The search is for one of 12 crystals of space group P-6m2 with a density of 8.992 g/cm³, give or take 0.300 g/cm³. Each candidate is calculated in turn with PBEsol in Quantum ESPRESSO 7.5. What we already know is the mean atomic mass of each crystal:

```
candidate  mean atomic mass (u)
V4Ge3SnH4                    45
Ru2CO                        58
BaAgAs                      107
Mn4TeSeS2                    61
Fe2SiSn                      65
Na6SiSe                      31
K10IN3                       40
Ta2Nb3P5                     80
LaZnNi4                      73
MgPb2                       146
ZrTi2                        62
BeSiN2                       16
```

Among crystals of space group P-6m2, a higher mean atomic mass has mostly gone together with a higher density in earlier results. That helps decide which candidate to try. The search begins with V4Ge3SnH4, giving 6.990 g/cm³. That falls short of the target, which points to a higher mean atomic mass. The choice is Fe2SiSn, with a mean atomic mass of 65 u, and it comes out at 7.226 g/cm³. Since the value falls short, we look for a higher mean atomic mass and choose Ta2Nb3P5, with 80 u. Its result is 8.506 g/cm³. The result is below the target, so we turn to a crystal with a higher mean atomic mass, namely BaAgAs (107 u), which gives 6.562 g/cm³. So BaAgAs went the wrong way. The rule of thumb does not always hold, and the mean atomic mass is only part of the picture. Since the value falls short, we look for a higher mean atomic mass and choose MgPb2, with 146 u. Its result is 8.880 g/cm³. This crystal fits the target of 8.992 g/cm³, and the search ends here.